# Finding the thickness of a film with (111) faces that gives Al3Co (Cu3Au type) the wanted work function

The question here is which thickness of a film with (111) faces gives Al3Co (Cu3Au type) a work function of 4.244 eV, within 0.006 eV, and we settled it with PBE calculations in CP2K 2026.2. The geometries used here come from earlier relaxations with LDA. Calculations are available only at 4.3, 6.5, 8.6 and 10.8 Å, so the answer is limited to these settings.

At 10.8 Å, the starting point, the result is 4.232 eV. With the first run at an extreme setting giving too low a value, there was only one way to go, and 8.6 Å was run next, giving 4.247 eV. This lies within the tolerance around the target of 4.244 eV, so the search ends after two runs.